Here the question is which of 14 crystals that contain zinc reaches a formation energy of −1.981 eV/atom, within 0.080 eV/atom. We answer it by calculating one candidate after another with PBE in GPAW.

Earlier calculations give the mean nearest-neighbour distance of each candidate, as the table below lists.

| candidate | mean nearest-neighbour distance (Å) |
|---|---|
| Mg3ZnCd2O6 (C2/m) | 2.14 |
| ZnHgPb6Se8 (P2/m) | 2.77 |
| Zn4SnTe4Se (P4mm) | 2.82 |
| MgZnSiSnO6 (R3) | 1.90 |
| CaZn6CdS8 (P-42m) | 2.41 |
| Li2ZnSnS4 (Pmn2_1) | 2.39 |
| MgZnO2 (P-4m2) | 1.99 |
| Mg2ZnSnO4 (P4/mmm) | 2.29 |
| Mg2ZnCdSe4 (P4mm) | 2.72 |
| Zn3GeTeSe2S (Pm) | 2.48 |
| Zn3TeSeS (P3m1) | 2.47 |
| Zn2Hg2TeSeS2 (Pm) | 2.47 |
| Zn6AlSb (R-3m) | 2.67 |
| ZnGeSeS (Pmm2) | 2.48 |

The search draws on a trend among crystals that contain zinc: in earlier results, those with a larger mean nearest-neighbour distance mostly show a higher formation energy.

1. The search starts with ZnGeSeS, whose formation energy comes out at −0.358 eV/atom.
2. The value lies above the target, and MgZnSiSnO6, with a smaller mean nearest-neighbour distance of 1.90 Å, comes next. The calculation yields −2.049 eV/atom.

With this result, the search has found the crystal it looks for.